Using UPET with PET-MAD-S 1.6, I determine at which pressure the density of BP (zinc blende) is 3.14 g/cm³, to within 0.02 g/cm³. The set of settings I can compute is fixed to 0, 5, 10 and 20 GPa, and no other setting can be checked.

Run 1 is at 0 GPa. It gives 2.96 g/cm³.

So far the value is too low. It is known that pressure raises the density. I therefore choose 5 GPa as the next setting and obtain 3.05 g/cm³.

A straight line through the last two runs reaches the target at about 10.0 GPa. The nearest available setting is 10 GPa, which gives 3.13 g/cm³.

That meets the target of 3.14 g/cm³ within the tolerance, and the search ends after three runs.

Below, the runs described in this protocol are given in the order in which I made them.

| pressure (GPa) | density (g/cm³) |
|---|---|
| 0 | 2.96 |
| 5 | 3.05 |
| 10 | 3.13 |